**How the biaxial strain in the (111) plane is chosen to give AlP (zinc blende) a wanted phonon-limited electron mobility at 300 K normal to the strained plane**

A value of the biaxial strain in the (111) plane is looked for at which the phonon-limited electron mobility at 300 K normal to the strained plane of AlP (zinc blende) lies within 7 cm²/(V s) of 612 cm²/(V s). The calculations are done in VASP with r2SCAN. Mobilities combine HSE06 bands (VASP) with GGA electron–phonon couplings (Quantum ESPRESSO). The choice of settings is limited, since a run can be set up only at -2.4, -1.6, -0.8 and 0 %.

The first run is made at 0 %, and a value of 551 cm²/(V s) is obtained.

The first run was made at an end of the range, and the value obtained was too low. Only the settings on one side therefore remain, so -0.8 % is tried next. It gives 612 cm²/(V s). The difference from the target, 612 cm²/(V s), is now within the tolerance, so the search can be ended.